The task is to find, among 10 crystals of four elements, one with a band gap of 2.5 eV to within 0.2 eV. I run vdW-DF2 in SIESTA 5.4.2 for one candidate after another. The crystal structures used here had been relaxed beforehand with r2SCAN.

Below, each candidate is listed with its mean atomic mass, which I already have.

```
candidate	mean atomic mass (u)
Y2ScAu3O6 (C2/m)	75.8
Au2Pd10SeS (I4/mmm)	112.1
Sc2TaNbO8 (P2)	41.0
La4LuSc3O12 (P-1)	52.9
NbAlRhRu (P4mm)	81.0
TaRuCN (P-6)	77.0
Na3Y2ScO6 (C2/m)	32.3
Y2ScCu3O6 (C2/m)	42.5
Y2ScAg3O6 (C2/m)	53.5
Ba2SnPbO6 (P4/mmm)	69.7
```

The choice follows what earlier results show for crystals of four elements, namely that the band gap tends to fall as the mean atomic mass rises.

For Y2ScCu3O6, the first candidate, the band gap comes out as 2.8 eV.

Above the target. A crystal with a higher mean atomic mass comes next, La4LuSc3O12 with 52.9 u, giving 3.8 eV.

The rule of thumb fails for La4LuSc3O12: its result is further from the target. So the mean atomic mass does not settle it, and I keep searching. To lower the result, a crystal with a higher mean atomic mass is taken: Ba2SnPbO6 (69.7 u). Its result is 0.0 eV.

A straight line through the last two results puts the target at a mean atomic mass of about 58.6 u. Of the candidates left, Y2ScAg3O6 comes nearest, with 53.5 u, and it gives 2.5 eV.

With this crystal the search is complete after four runs.